Mean nearest-neighbour distance of HfTaN2 (P-6m2) as a function of pressure

Calculations with rSCAN in VASP 6.6.1 locate the pressure that brings the mean nearest-neighbour distance of HfTaN2 (P-6m2) to 2.204 Å, within 0.001 Å. The runs are restricted to 0, 2, 4, 6 and 8 GPa.

A first calculation at 0 GPa yields 2.217 Å.

With the current value too high, the search moves to 2 GPa, because pressure usually brings the atoms closer together. This setting gives 2.213 Å.

A straight line through the last two runs reaches the target at about 6.5 GPa, and the nearest available setting, 6 GPa, gives 2.204 Å.

This is within the tolerance of the target, and the search ends.